**Selection from crystals of space group P4/mmm on the basis of longitudinal speed of sound**

This memo sets out a search among 11 crystals of space group P4/mmm for a longitudinal speed of sound of 4.6 km/s within 0.1 km/s, calculating one candidate at a time with PBEsol in VASP 6.6.1. The table below lists the mean nearest-neighbour distance of every candidate, as obtained in earlier calculations.

| candidate | mean nearest-neighbour distance (Å) |
|---|---|
| WMoO6 | 1.90 |
| InAgPt2 | 2.82 |
| CuRh | 2.60 |
| Ti3Rh2Mo | 2.65 |
| Y3Zn2Pd | 3.01 |
| TaVW2 | 2.72 |
| SnPbTe2 | 3.18 |
| Mg2AuRh | 2.74 |
| In2CoNi | 2.67 |
| TiTaSi2 | 2.53 |
| LaSnPb2 | 3.42 |

Past results for crystals of space group P4/mmm suggest that a larger mean nearest-neighbour distance mostly means a lower longitudinal speed of sound, and this is used to guide the search.

First candidate: WMoO6, giving a longitudinal speed of sound of 8.4 km/s. Being too high, this points towards a larger mean nearest-neighbour distance. The candidate Y3Zn2Pd, with a mean nearest-neighbour distance of 3.01 Å, gives 4.4 km/s. The last two results, joined by a straight line, point to a mean nearest-neighbour distance of about 2.95 Å. InAgPt2, with 2.82 Å, is the closest remaining candidate and gives 4.2 km/s. InAgPt2 departs from the rule of thumb, its result lying further from the target, so the mean nearest-neighbour distance alone is an imperfect guide. Next comes TaVW2, chosen for its smaller mean nearest-neighbour distance of 2.72 Å because the last result was too low, and it yields 4.8 km/s. The straight line through the two latest results meets the target at a mean nearest-neighbour distance of about 2.75 Å. Among the remaining crystals Mg2AuRh, with 2.74 Å, is closest, and its result is 4.5 km/s. This crystal fits the target, and the search stops here.